We look for the biaxial strain in the (010) plane at which CuBiO2 (Immm) has a mean nearest-neighbour distance of 1.922 Å. A deviation of up to 0.001 Å is accepted. Each run is an LAK calculation with VASP. Runs can be done at -2.25, -1.5, -0.75 and 0 % and nowhere else. Any answer has to come from one of these settings.

The first run, at 0 %, gives 1.937 Å. So far the result is too high. From physics, stretching a crystal usually moves its atoms apart. The next setting is chosen on the side this points to. -1.5 % gives 1.927 Å.

A straight line through the last two points hits the target near -2.25 %. Running at -2.25 %, the closest setting, gives 1.922 Å. That is within the tolerance of the target. The search ends here.